The question addressed was at what strain along [0001] under uniaxial stress the volume per atom of NaFeO2 (R-3m) would be 9.017 Å³, with a tolerance of 0.008 Å³. It was answered by a series of LDA calculations in the unnamed plane-wave code. The calculations were restricted to -0.8, 0, +0.8 and +1.6 %, and no other settings were available.

At 0 %, the initial calculation yielded 8.951 Å³. The current value was too low, and because stretching a crystal usually gives it more volume, the search turned to the side this implied. At +1.6 % the result was 9.032 Å³. As the target was between the results obtained at 0 % and +1.6 %, the setting +0.8 % was tried next, giving 8.991 Å³. Between the neighbouring settings +0.8 % and +1.6 % the value passed the target of 9.017 Å³, yet both results remained outside the tolerance. Setting +1.6 % gave the closest value, 9.032 Å³, and a straight line through the two results reached the target near +1.31 %.